Target: a mean nearest-neighbour distance of 3.1130 Å for Cs6Cl4O (R-3c), with a tolerance of 0.0020 Å. We vary the biaxial strain in the (0001) plane and calculate each case with MACE-MPA-0 in MACE. Only -2, -1, 0, +1 and +2 % are possible settings for a run here.

Starting from +2 %, we obtain 3.1347 Å. The value so far is too high. Since stretching a crystal usually moves its atoms apart, the next setting to try is +1 %, and it gives 3.1308 Å. Good direction, not there yet. Going further to 0 % gives 3.1247 Å.

A linear estimate through the last two runs points to about -1.9 %. We run the nearest setting, -2 %, and obtain 3.1014 Å. A straight line through the last two runs reaches the target at about -1.0 %. The nearest available setting is -1 %, and it gives 3.1133 Å. -1 % gives 3.1133 Å, which is within range of 3.1130 Å. We are done after five runs.